# Tuning the ionisation energy of AlSb (wurtzite) through the thickness of a film with (10-10) faces

To see where the ionisation energy of AlSb (wurtzite) comes to 5.117 eV within 0.010 eV, I varied the thickness of a film with (10-10) faces and calculated each case with HSE06@PBE in GPAW. The crystal structures I started from were relaxed with PBE. Of all the settings, only 3.8, 7.6, 11.4 and 15.2 Å are open to me for runs.

My first run, at 3.8 Å, gave 5.584 eV. The value from my first run was too high, and that run had used the last setting available in that direction. That left one side only, so I tried 11.4 Å and got 5.149 eV. I was heading the right way but hadn't reached the target, so I tried 15.2 Å next. The result was 5.122 eV. This meets the target of 5.117 eV within the tolerance, and I ended the search after three runs.